The 11 crystals that contain titanium are searched for an elastic constant C11 of 480 GPa, within 10 GPa, by calculating one candidate at a time with PET-OMat-S in UPET. Earlier calculations give the following values of formation energy for the candidates:

| candidate | structure | formation energy (eV/atom) |
|---|---|---|
| Ti4Ir7Ge6 | Im-3m | -0.58 |
| HfTi2V2N5 | R-3m | -1.46 |
| YTiGa | P4/nmm | -0.43 |
| Ti4P2IBr | P-6m2 | -0.78 |
| Ti2C | Fd-3m | -0.67 |
| TiCoCuAg | P4mm | -0.05 |
| Ti12Si4BC | P-62m | -0.63 |
| ZrTiWN3 | P3m1 | -1.15 |
| HfTi4N5 | I4/m | -1.78 |
| Ti3SiC4 | P-43m | -0.08 |
| TiCrSb | P-62m | -0.10 |

The choice is guided by earlier results for crystals that contain titanium: where the formation energy is higher, the elastic constant C11 is mostly lower.

For HfTi2V2N5, the first candidate, the elastic constant C11 is 410 GPa. Too low, hence a lower formation energy. HfTi4N5, at -1.78 eV/atom, gives 486 GPa. With the result inside the tolerance of the target, this crystal is the one sought. The search took two runs.